Searching films with (100) faces that contain tellurium for a given electron affinity

Using PBE in Quantum ESPRESSO, I calculate the electron affinity of one candidate at a time until one of 15 films with (100) faces that contain tellurium reaches 4.7 eV, within 0.1 eV. The following table lists the band gap for every candidate, as known from earlier calculations.

```
candidate         crystal structure    film  band gap (eV)
MgZn4Te4Se(100)                Imm2   8.7 Å          1.636
Cd4HgTe5(100)                  Imm2   4.7 Å          1.741
SrCdGeTe4(100)                P-42m  21.0 Å          0.260
TeO3(100)                      Pnma   5.3 Å          0.686
Zn5TeSe4(100)                 I-4m2   4.1 Å          1.964
Zn5TeSeS3(100)                 Imm2   6.0 Å          1.368
MgCd4TeS4(100)                I-4m2   6.4 Å          1.068
LaSbTe(100)                  P4/nmm   8.8 Å          0.205
Sc2GeTe4(100)                 I-4m2   8.9 Å          0.601
Zn3Cd2TeSe4(100)               Imm2   4.2 Å          1.948
Na2Ag2TeO(100)                 Cmm2   8.2 Å          1.507
Pb4TeS3(100)                   C2/m  21.3 Å          0.738
Cd3Hg2Te4Se(100)              I-4m2   9.3 Å          0.878
CsLiTeO4(100)                   I-4   9.1 Å          2.703
AgInTe2(100)                P-42_1m  11.0 Å          0.423
```

I choose the next candidate using a trend from earlier results: in films with (100) faces that contain tellurium, a larger band gap mostly comes with a smaller electron affinity.

The first candidate is Zn5TeSeS3(100). Its electron affinity comes out as 3.8 eV.

To bring the value up, I go to a crystal with a smaller band gap: Pb4TeS3(100) (0.738 eV). It gives 4.4 eV.

A linear estimate based on the last two results points to a band gap of about 0.423 eV. With 0.423 eV, AgInTe2(100) is the closest candidate left. It gives 4.7 eV.

With this crystal I have found the one with 4.7 eV, after three runs in all.